Our target is a shear modulus of 148.11 GPa for BP (zinc blende), with a tolerance of 0.70 GPa. The setting we vary is the pressure, and each run uses PET-OMAD-S in UPET 0.3.1. The available settings are 0, 5, 10 and 20 GPa. Calculations at any other setting cannot be requested.

At 0 GPa, the first calculation gives 133.65 GPa. The first run used the setting at one end of the available range, and its result was too low. That leaves only the settings on one side, so the workflow moves on to 5 GPa, which gives 137.96 GPa. The linear estimate from the last two runs is about 16.8 GPa, so the next run is at 20 GPa, the nearest available setting. It gives 148.47 GPa. With that, the target is reached within the tolerance and the workflow stops.

The table below lists every run described above, in the order in which it was made.

| pressure (GPa) | shear modulus (GPa) |
|---|---|
| 0 | 133.65 |
| 5 | 137.96 |
| 20 | 148.47 |